**Finding the pressure that gives LaAl2 (cubic Laves) the change in volume per atom we want**

Our goal here is a change in volume per atom of −7.078 % for LaAl2 (cubic Laves), within 0.300 %. We vary the pressure and calculate each setting with PET-OMAD-S in UPET 0.3.1. The settings we can actually compute are 1.5, 3, 4.5 and 6 GPa, and that is the full list.

Running first at 3 GPa, we get −4.312 %.
We're above the target, but with a single run we can't tell which direction helps. So we run at 4.5 GPa and get −6.133 %.
The last step helps but doesn't reach the target, so we continue to 6 GPa. That gives −7.785 %.
Here the search runs out of settings. −7.078 % sits between what 4.5 GPa and 6 GPa give, and those two are neighbours, but each falls outside the tolerance. The best we have is 6 GPa at −7.785 %. A straight line between their results crosses −7.078 % near 5.4 GPa.